# CrSi2 (P6_422): setting the volume per atom by means of the strain along [0001] under uniaxial stress

A search was made for the strain along [0001] under uniaxial stress at which the volume per atom of CrSi2 (P6_422) equals 11.33 Å³ to within 0.02 Å³, using LDA as implemented in SIESTA. Calculations are available only at -2.4, -1.2, 0, +1.2 and +2.4 %, so the search is confined to these settings.

A first run at 0 % produces 11.39 Å³.

It is known that stretching a crystal usually gives it more volume. As the result so far was too high, the search continued with −2.4 %, yielding 11.24 Å³.

The straight line connecting the two latest results crosses the target at about −1.0 %, and the nearest available choice, −1.2 %, gives 11.32 Å³.

This is close enough to the target of 11.33 Å³, and the search ended after three runs.